Finding the biaxial strain in the (0001) plane that gives Pt4Se5S3 (P3m1) the wanted mean nearest-neighbour distance

The question is simple to state: what biaxial strain in the (0001) plane gives Pt4Se5S3 (P3m1) a mean nearest-neighbour distance of 2.455 Å, to within 0.002 Å? Calculations with r2SCAN+D3(BJ) in VASP 6.6.1 provide the answer. The settings at which I am able to carry out runs are -2.4, -1.2, 0, +1.2 and +2.4 %.

I begin at 0 %, which gives 2.463 Å. My result is too high at this point. Since stretching a crystal usually moves its atoms apart, the next setting should be -2.4 %. It gives 2.446 Å. If I draw a straight line through the last two results, it meets the target near -1.1 %. I run the closest available setting, -1.2 %, and obtain 2.454 Å. With this I have reached 2.455 Å within the tolerance, after three runs in all.